Search over pressure for Ge2NF (Aem2). Goal: band gap 0.186 eV ± 0.010 eV. Each run uses PBEsol in PySCF 2.15.1. Geometry relaxation was done separately, with rev-vdW-DF2. Runs are available only at 0, 1.5, 3 and 4.5 GPa.

The first run, at 3 GPa, gives 0.222 eV. The value is too high, and one run does not show the direction. A second run at 4.5 GPa gives 0.180 eV. The result lies within tolerance. Total: two runs. Interpolation between runs puts exactly 0.186 eV at about 4.29 GPa.